## Finding the share of Cu replaced by Ag that gives TaCu3Te2S2 (Cmm2) a chosen formation energy

The aim is a formation energy of −0.4510 eV/atom for TaCu3Te2S2 (Cmm2), within 0.0030 eV/atom, and the setting to vary is the share of Cu replaced by Ag. Each run is a PBE calculation in GPAW. I can only run the calculation at 0, 33.3, 66.7 and 100 %, so I will restrict the search to these settings.

At 33.3 % I obtain −0.4404 eV/atom. Too high, then. I do not yet know which way to move, so I try 66.7 %, which gives −0.4180 eV/atom.

Since the last step took me further from the target, I go to 0 % on the other side. There I get −0.4531 eV/atom. That is within the tolerance, so I stop here. For exactly −0.4510 eV/atom, interpolation between the runs gives about 5.5 %.